At which biaxial strain in the (010) plane does the mean nearest-neighbour distance of TiTaSi2 (P-6m2) come to 2.59 Å, within 0.01 Å? Runs with LDA in SIESTA 5.4.2 were made to find out. Only the settings -3.6, -2.4, -1.2 and 0 % were available for the runs.

The run at 0 % came first and gave 2.63 Å.

Because stretching a crystal usually moves its atoms apart and the value so far was too high, the setting -1.2 % was tried next. It gave 2.62 Å.

The step had helped but fell short, and a run further on at -2.4 % gave 2.61 Å.

Still short of the target after a step in the right direction, the search continued to -3.6 %. It gave 2.59 Å.

This was within the tolerance, and the search ended after four runs.